This search looks for the biaxial strain in the (0001) plane at which the strain normal to the plane of MgCdSiGeO6 (R3) equals -2.046 %, with a tolerance of 0.200 %. The calculations are done with PBEsol in VASP. Calculations are available only at -3, -1.5, +1.5 and +3 %.

At +1.5 %, the starting point, the result is -0.991 %. The current result is too high, and a crystal that is stretched in a plane usually gets thinner across it. This points to +3 % as the next setting. The run there gives -1.928 %. The target was -2.046 %. This result is within the tolerance, so no further run is needed.